### Identifying a crystal with a given elastic constant C33 among crystals of space group P3m1

The aim was to find, among 11 crystals of space group P3m1, a crystal whose elastic constant C33 equals 31.6 GPa to within 0.8 GPa. Each candidate was calculated in turn using PBE+D3(BJ) in Quantum ESPRESSO. Values of mean nearest-neighbour distance for each candidate, taken from earlier calculations, are listed below.

| candidate | mean nearest-neighbour distance (Å) |
|---|---|
| Mg2IBr3 | 2.724 |
| Pb2I3Br | 3.176 |
| Sn2I3Br | 3.124 |
| Be3CS | 1.903 |
| Al4SeS3 | 2.347 |
| AlGaSeS | 2.396 |
| GeSeS | 2.481 |
| Bi2Te2ICl | 3.054 |
| Sb2Te2ICl | 2.990 |
| In4SeS3 | 2.563 |
| SnSeS | 2.644 |

Among crystals of space group P3m1, earlier results show that a larger mean nearest-neighbour distance generally goes with a lower elastic constant C33. This trend guided the choice of candidates. GeSeS was calculated first, with an elastic constant C33 of 33.0 GPa. Since the value was too high, In4SeS3 was calculated next, its mean nearest-neighbour distance of 2.563 Å being larger. The result was 37.4 GPa. In4SeS3 did not follow the expected trend and moved the result away from the target. Since the mean nearest-neighbour distance evidently does not account for everything, further candidates were calculated. With the result above the target, the search moved to Mg2IBr3, whose mean nearest-neighbour distance is larger at 2.724 Å, and obtained 22.2 GPa. Linear estimation from the two most recent results points to a mean nearest-neighbour distance of about 2.624 Å. Among the remaining crystals, SnSeS, with 2.644 Å, is closest and gave 32.1 GPa. This crystal thus satisfies the target of 31.6 GPa and concludes the search.